One of 11 crystals that contain copper with a maximum zone-centre phonon frequency without LO shift of 550 cm⁻¹, within a tolerance of 20 cm⁻¹, is sought. The candidates are calculated in turn with AM05, using SIESTA 5.4.2.

For each candidate, the volume per atom has already been calculated. The values are given below.

```json
[
  {"candidate": "CuCl (wurtzite)", "volume per atom (Å³)": 19.172},
  {"candidate": "In2Cu (antifluorite)", "volume per atom (Å³)": 20.638},
  {"candidate": "YCu (CsCl type)", "volume per atom (Å³)": 19.749},
  {"candidate": "ScCu (CsCl type)", "volume per atom (Å³)": 16.316},
  {"candidate": "CuO (P4_2/mmc)", "volume per atom (Å³)": 10.735},
  {"candidate": "SrCuBiS3 (Cmcm)", "volume per atom (Å³)": 22.324},
  {"candidate": "NaCu2Br3 (Cmcm)", "volume per atom (Å³)": 27.661},
  {"candidate": "Cu2Si (P-62m)", "volume per atom (Å³)": 11.805},
  {"candidate": "Cu2PbS2 (I4/mmm)", "volume per atom (Å³)": 17.506},
  {"candidate": "InCu2Sb (P-6m2)", "volume per atom (Å³)": 18.622},
  {"candidate": "ZnCdCu2O4 (P4/mmm)", "volume per atom (Å³)": 10.403}
]
```

In earlier results for crystals that contain copper, the maximum zone-centre phonon frequency without LO shift mostly falls as the volume per atom rises, a larger volume per atom going with a lower maximum zone-centre phonon frequency without LO shift. This trend guides the selection. The calculation is first performed for In2Cu, yielding a maximum zone-centre phonon frequency without LO shift of 169 cm⁻¹. A crystal with a smaller volume per atom is needed because the last value is too low. The choice falls on ZnCdCu2O4 (volume per atom 10.403 Å³), which gives 582 cm⁻¹. A linear estimate from the last two results puts the target at a volume per atom of about 11.196 Å³. The closest remaining candidate is CuO (10.735 Å³), for which 548 cm⁻¹ is obtained. The result lies within the tolerance of the target, so this is the crystal that was looked for, and the search is concluded after three runs.